Biaxial strain in the (010) plane as a handle on the density of NbWMo2S8 (Imm2)

Let's find, for NbWMo2S8 (Imm2), the biaxial strain in the (010) plane at which the density is 5.418 g/cm³, allowing 0.007 g/cm³ either way. The calculations are done with r2SCAN+D3(BJ) in the unnamed plane-wave code. Here the choice is fixed in advance: a run is possible at -0.5, 0, +0.5 and +1 % and at no other setting.

At 0 %, the first calculation comes out at 5.508 g/cm³.

With the value too high, and given that stretching a crystal usually lowers its density, the next setting to try is +0.5 %. It gives 5.462 g/cm³.

From a linear estimate based on the last two runs, the target should be near +0.98 %, so the next run is at +1 %, the nearest available, giving 5.416 g/cm³.

So we are within the tolerance of the target and can stop here.